**Adjusting the change in volume per atom of In2PTe (Imma) by varying the pressure**

Here the aim is to adjust the pressure until the change in volume per atom of In2PTe (Imma) comes within 0.4 % of -13.9 %. Each run is a calculation with LDA in CP2K. In the present case, a calculation can be run at 2, 4, 6 and 8 GPa only.

A first calculation is made at 6 GPa. The result is -11.3 %. We are above the target, and from one result we cannot yet tell the direction. We therefore calculate at 8 GPa as well, with the result -13.6 %. The value agrees with the target of -13.9 % within the tolerance, which concludes the search after two runs.